### Searching crystals that contain aluminium for a chosen minimum direct gap

The goal was to find, among 12 crystals that contain aluminium, a crystal with a minimum direct gap of 2.513 eV, give or take 0.100 eV. Candidates were calculated one by one with vdW-DF-cx in SIESTA. All crystal structures had been relaxed beforehand using r2SCAN. The mean atomic mass was already known for every candidate, as the table below lists.

```
candidate	mean atomic mass (u)
KZr2AlO6 (Pmmm)	34.45
ScAl2In2N5 (I-4m2)	39.86
GaAl3N4 (Pm)	25.84
Zr2AlAgO6 (Pmm2)	41.33
LiZr2AlO6 (Pmm2)	31.24
Hf2AlPt2Sb (I-42d)	149.31
YSc2AlO6 (P-6m2)	30.18
Al2In2BN5 (I-4m2)	36.44
Sc2AlInO6 (P-6m2)	32.77
Al2GaInO6 (R3)	33.45
Al4SbAs2P (P3m1)	51.31
Al5InN6 (Cm)	27.81
```

This rule held for crystals that contain aluminium in earlier results: those with a higher mean atomic mass mostly had a smaller minimum direct gap. It shaped the order of the search. The first candidate was Al5InN6, with a minimum direct gap of 2.813 eV. The value was too high, pointing to a higher mean atomic mass. The next candidate, Al2In2BN5 with 36.44 u, gave 1.180 eV. According to a linear estimate, the target corresponded to a mean atomic mass of about 29.40 u. The best match left was YSc2AlO6, at 30.18 u, giving 3.396 eV. That was too high, so the next candidate had a higher mean atomic mass: KZr2AlO6, with 34.45 u. It gave 2.455 eV. KZr2AlO6 met the target with 2.455 eV, after four runs.